To find a crystal with a bulk modulus of 187.4 GPa, within 5.0 GPa, among 11 crystals that contain tantalum, we calculate the bulk modulus of the candidates one by one, with PET-MAD-S 1.6 in UPET. The table below gives the volume per atom of the candidates, as found in earlier calculations.

| candidate | volume per atom (Å³) |
|---|---|
| TaWMoN3 (R3) | 10.34 |
| Zr3TaSi2Ge2 (Pm) | 17.49 |
| ZrTaN2 (C2/m) | 11.25 |
| Zr3TaC4 (Pm-3m) | 12.54 |
| TiTa2Nb3N6 (P3m1) | 10.68 |
| TaMoN2 (Pmm2) | 10.43 |
| HfTaW2Mo2 (Imm2) | 17.42 |
| TaGe (I4_1md) | 17.68 |
| TaWMoN3 (P3m1) | 10.35 |
| Ta2WMo3 (Amm2) | 16.44 |
| TaNb4C3N2 (Amm2) | 11.33 |

For crystals that contain tantalum, earlier results suggest that where the volume per atom is larger, the bulk modulus is mostly lower. That points us toward the next candidate.

The first candidate is TaMoN2, and its bulk modulus comes out as 245.6 GPa. The result exceeds the target. Next comes Zr3TaC4, with a larger volume per atom of 12.54 Å³, and it gives 218.3 GPa. That is too high, so we turn to a crystal with a larger volume per atom: Ta2WMo3, whose volume per atom is 16.44 Å³. It gives 185.6 GPa. The search is complete after three runs, since this crystal meets the requirement.